Goal: a band gap of 4.194 eV for KCl (CsCl type), within 0.005 eV, by adjusting the thickness of a film with (110) faces. Calculations: PBEsol, GPAW. All structures come from an earlier relaxation with PBE. Runs are possible at 8.1, 10.9, 13.6 and 16.3 Å and at no other settings.

I began with 16.3 Å and got 4.226 eV. Since the starting setting was already an extreme one and the result was too high, I could only move in one direction. The next run, with 10.9 Å, gives 4.197 eV. This meets the target of 4.194 eV within the tolerance, and I stopped after two runs.